The question here is at which biaxial strain in its plane the maximum zone-centre phonon frequency without LO shift of Ge2CO2 (single layer) comes within 5.0 cm⁻¹ of 895.4 cm⁻¹. I answered it with PET-MAD-S 1.6 calculations in UPET. Only the settings -3, -1.5, 0, +1.5 and +3 % are open to calculation here.

I started at 0 %, which gives 840.2 cm⁻¹. That is too low, and one run does not show which way to go, so I made a second run at +3 %. It gives 794.3 cm⁻¹.

Taking the last two runs and joining them by a straight line gives about −3.6 % for the target. Running −3 %, the closest available, gives 893.9 cm⁻¹. I accepted this value, since it lies within the tolerance, and made no further runs.